The aim is to identify which of 14 crystals of space group P3m1 has a minimum direct gap of 2.40 eV within 0.20 eV. Candidates are calculated one after another with HSE06 in VASP. The crystal structures used here had been relaxed beforehand with PBE.

Before the search, the mean atomic mass of each candidate is already available, as shown in the following table.

| candidate | mean atomic mass (u) |
|---|---|
| YScBN3 | 31.12 |
| Al2GaBN4 | 23.82 |
| BaCd2TeC | 100.35 |
| MgCd3Se2S2 | 72.95 |
| YGaO3 | 41.33 |
| YAl2GaN4 | 33.58 |
| Ba2TeO | 104.56 |
| CaGaSiH | 34.72 |
| Be2HgTe2S | 84.31 |
| Ga3InP4 | 55.99 |
| LaAgTeO | 97.59 |
| AlB3N4 | 14.43 |
| AlInAs2 | 72.91 |
| SnPb2Se2S | 120.52 |

The choice of candidates is guided by earlier results for crystals of space group P3m1, in which a higher mean atomic mass mostly goes with a smaller minimum direct gap.

1. A first calculation is made for LaAgTeO, yielding 0.39 eV.
2. This result is below the target, so a crystal with a lower mean atomic mass is taken next: Ga3InP4, whose mean atomic mass is 55.99 u. It gives 1.63 eV.
3. A linear estimate from the last two results places the target near a mean atomic mass of 30.16 u. The closest remaining candidate is YScBN3, at 31.12 u, which yields 2.35 eV.

The target is thereby met within the tolerance, and this crystal is taken as the one looked for.